Task: among 12 crystals that contain cobalt, find one with a Debye temperature of 399.4 K (tolerance 7.0 K). Method: PET-OMat-S, in UPET, one candidate per run.

For each candidate, the volume per atom is already available from earlier calculations:

```
candidate      structure  volume per atom (Å³)
Nb2Co9W              R3m                  11.9
CoNi6PdSi4Ge4         Cm                  13.2
Li2TaCo3O8          R-3m                   9.9
Al4CoNiPt2          I4mm                  13.4
Na2CoPbO4           C2/m                  12.5
Co3Re               Imm2                  11.7
CoCuAg2            P-6m2                  14.7
CdCoIrSi            P4mm                  14.0
AlCoNiPt            Pmm2                  12.7
Cd2Fe3Co3C2         P4mm                  11.4
TaCo4Mo            F-43m                  12.3
Fe2Co3Cu3          P-4m2                  11.4
```

Among crystals that contain cobalt, a larger volume per atom has mostly gone with a lower Debye temperature in earlier results. The choice of candidate follows this trend.

Starting with CoCuAg2, the Debye temperature comes out as 266.6 K. Too low. Next candidate, smaller in volume per atom: TaCo4Mo (12.3 Å³), with 456.9 K. The last two results, joined by a straight line, place the target near a volume per atom of 13.0 Å³. CoNi6PdSi4Ge4, with 13.2 Å³, comes nearest and gives 402.6 K. The result matches the target 399.4 K, so this is the crystal looked for. The search stops after three runs.